Among 13 crystals of space group Cm, the one with a transverse speed of sound of 3.82 km/s, within 0.09 km/s, is sought. The transverse speed of sound is calculated for one candidate at a time with SevenNet-0 in SevenNet 0.13.0.

Values of volume per atom from earlier calculations are given below for all candidates.

| candidate | volume per atom (Å³) |
|---|---|
| VMoH | 10.401 |
| CaMg2CdTe4 | 37.466 |
| MgZn6O7 | 12.398 |
| Al3GaIn2P3N3 | 17.124 |
| Ga3InSb2AsP | 27.376 |
| Co2CuRu | 11.940 |
| Sc2In4O9 | 12.361 |
| Mg5Se2S3 | 24.601 |
| Ga2Se2S | 24.892 |
| Sc3Al2InN6 | 10.766 |
| Ge3SnPb3C | 28.924 |
| Y3Sc2GaN6 | 13.050 |
| HfTiNb2Si8 | 15.327 |

Earlier results for crystals of space group Cm show that those with a larger volume per atom mostly have a lower transverse speed of sound. This was used to guide the choice of candidates. For Sc3Al2InN6, the first candidate, the transverse speed of sound is calculated to be 4.71 km/s. This result is too high, so a crystal with a larger volume per atom is taken next: Al3GaIn2P3N3, with a volume per atom of 17.124 Å³. It gives 2.65 km/s. Based on a straight line through the last two values, the target lies at a volume per atom of approximately 13.513 Å³. The closest candidate not yet calculated is Y3Sc2GaN6, at 13.050 Å³, and its result is 3.86 km/s. This is within the tolerance of the target, 3.82 km/s, and this crystal is therefore identified as the one sought. The search ended after three runs.